We are looking among 13 crystals that contain cobalt for one with a maximum atomic spin moment of 1.330 μB, give or take 0.060 μB. Candidates are calculated one by one with LDA in GPAW. All structures used here come from an earlier relaxation with PBE. We already have the density of states near the Fermi level of every candidate from earlier calculations. The table sums it up.

```
candidate            DOS within 0.2 eV of the Fermi level (states/eV per atom)
Co5Ru (P2/m)                                                               1.6
Al4CoRhIr2 (P4/mmm)                                                        0.3
CoPdGe (P-62m)                                                             1.0
Co2NiIr (P3m1)                                                             1.4
FeCo3 (Cu3Au type)                                                         1.2
Co2Ni2PdPt3 (Pmm2)                                                         1.5
ZnCoNiSn (P4mm)                                                            0.7
CoCu4Ag (Cm)                                                               1.0
Co3Ir (Pmm2)                                                               1.2
AlCoAg (P3m1)                                                              0.8
CoNiSi2 (Pmm2)                                                             0.5
Co3Rh (Cmmm)                                                               1.4
AlCo (Pmm2)                                                                1.0
```

Among crystals that contain cobalt, those with a higher density of states near the Fermi level mostly have a larger maximum atomic spin moment as well, judging by earlier results. That shapes which candidate we try.

For the first candidate, AlCoAg, the maximum atomic spin moment is 0.984 μB.

The result is below target, so a higher density of states near the Fermi level is called for. CoCu4Ag has 1.0 states/eV per atom and comes out at 1.369 μB.

The search is done, since this crystal is the match. Total: two runs.